## How biaxial strain in the (001) plane controls the mean nearest-neighbour distance of Mo2SeS3 (P2_1/m)

We look for the biaxial strain in the (001) plane that gives Mo2SeS3 (P2_1/m) a mean nearest-neighbour distance of 2.3967 Å, to within 0.0010 Å. Each run is an LDA calculation in CP2K. Only a limited set of settings is available. It consists of -2.4, -1.2, 0, +1.2 and +2.4 %.

At 0 %, the first run gives 2.4044 Å. We know that stretching a crystal usually moves its atoms apart. The current value is too high. This points to -2.4 % as the next setting. The result is 2.3906 Å. The linear estimate from the last two runs is -1.3 %. Nearest to that is -1.2 %, which gives 2.3973 Å. It meets the tolerance. In total the search took three runs.